I searched for the strain along [11-20] under uniaxial stress at which the volume per atom of Pb7Se3S4 (R-3m) comes to 28.175 Å³, with a tolerance of 0.020 Å³, running PBE in CP2K. Runs are only possible at -3, -2, -1 and 0 %, so I'll stick to those.

I started at 0 % and got 28.291 Å³. So far the value is too high. We know that stretching a crystal usually gives it more volume, so the next setting I tried was −2 %. It gave 28.060 Å³. The straight line through the last two results hits the target around −1.0 %. The closest setting is −1 %, and that gives 28.177 Å³. This is close enough to 28.175 Å³, so no further runs were needed.